The search for a specified minimum direct gap among crystals that contain zinc

Which of 11 crystals that contain zinc has a minimum direct gap of 0.6 eV, to within 0.1 eV? To answer this, the minimum direct gap is calculated for one candidate at a time, with PBE in GPAW 26.7.0. Each candidate's formation energy, known from earlier work of this kind, is given in the table that follows.

```
candidate     structure  formation energy (eV/atom)
Zn2WGeO6             R3                      -1.567
Zn5PbSe6           P3m1                      -0.624
MgZnHgTe3          P3m1                      -0.493
MgZn2GeO4            Cm                      -1.562
MgZn3SeS3            Pm                      -0.933
ZnSe        zinc blende                      -0.712
K4ZnAs2            R-3m                      -0.460
Zn2PCl            P-4m2                      -0.193
MgZn2Se2S         I-4m2                      -0.907
MgZn2O3          P6_3mc                      -1.821
Zn2GaCuSe4        I-42m                      -0.595
```

For crystals that contain zinc, previous results indicate that the minimum direct gap is mostly smaller where the formation energy is higher. The search makes use of this when choosing the next crystal.

The first candidate is K4ZnAs2, whose minimum direct gap comes out as 0.8 eV. As the result lies above the target, the next choice is Zn2PCl, with a higher formation energy of -0.193 eV/atom. It gives 0.5 eV. That matches the target, 0.6 eV, and the search ends here.